Among 10 films that contain silicon, one with a minimum direct gap of 1.40 eV, within 0.09 eV, is sought. Candidates are calculated one at a time with PBEsol in SIESTA 5.4.2.

The mean nearest-neighbour distance of each candidate, known from earlier calculations, is listed below.

```
candidate	crystal structure	film	mean nearest-neighbour distance (Å)
TiSiO4(100)	Cmmm	9.4 Å	1.78
Si4F(111)	–	13 Å, H-capped, F at the surface	2.07
Si3N4(0001)	P6_3/m	5.9 Å	1.68
Si4SO7(110)	–	12 Å, S at the surface	1.66
SiSnSO3(010)	–	9 Å, S at the surface	1.85
SiSnSeO3(010)	–	9 Å, Se at the surface	1.90
Ba2Si(111)	antifluorite	9.3 Å	3.40
Si4Cl(111)	–	13 Å, H-capped, Cl at the surface	2.25
SiO2(100)	–	8 Å, O at the surface	1.74
SnSiO4(010)	–	9 Å, O at the surface	1.80
```

Earlier results for films that contain silicon show that those with a larger mean nearest-neighbour distance mostly have a smaller minimum direct gap. The choice of candidate follows this rule. For Si3N4(0001), the first candidate, the minimum direct gap comes out as 2.19 eV. Since the result is too high, Si4F(111) is taken next, with its larger mean nearest-neighbour distance of 2.07 Å. It gives 1.40 eV. This is the crystal in question, and no further candidates need be examined.